The share of Th replaced by La is sought at which the density of ThCdIr (P-62m) comes to 11.304 g/cm³ (tolerance 0.100 g/cm³). Method: PET-OMat-S in UPET 0.3.1. The calculations can be run at 0, 33.3, 66.7 and 100 % and at no other setting.

A first run at 100 % yields 10.484 g/cm³. With the extreme setting the value is too low, which leaves settings on one side only. 33.3 % comes next and gives 12.177 g/cm³. The last two runs, joined by a straight line, point to about 68 %. At 66.7 %, the closest available, the result is 11.304 g/cm³. The target of 11.304 g/cm³ is met within the tolerance, and the search stops here.